**Finding the share of Br replaced by I that gives CsRbBrCl (P4mm) a set electronic permittivity**

Which share of Br replaced by I gives CsRbBrCl (P4mm) an electronic permittivity of 2.996, within 0.010? Each run is a PBEsol calculation in the unnamed code. Calculations can be done at 0, 33.3, 66.7 and 100 % only.

At 33.3 % the calculation gives 3.055. This is too high, but one point gives no direction. Trying 100 %, which gives 3.196.

On a straight line through the last two runs, the target falls at about 5 %. The run at 0 %, closest to that, gives 2.995. This is within the tolerance, so the search ends.